The aim is to find the biaxial strain in the (0001) plane at which HfCd2 (P6_3/mmc) has a mean nearest-neighbour distance of 2.8986 Å, to within 0.0020 Å. Each run uses PBEsol in VASP. The accessible settings are limited to -2, -1, 0, +1 and +2 %.

Run one is made at 0 % and gives 2.8872 Å.

So far the result is too low. It is known that stretching a crystal usually moves its atoms apart. The search therefore moves to +1 %, which gives 2.8935 Å.

A linear estimate from the last two results puts the target near +1.8 %. The closest setting available, +2 %, gives 2.8993 Å.

This is within the tolerance, and the search ends.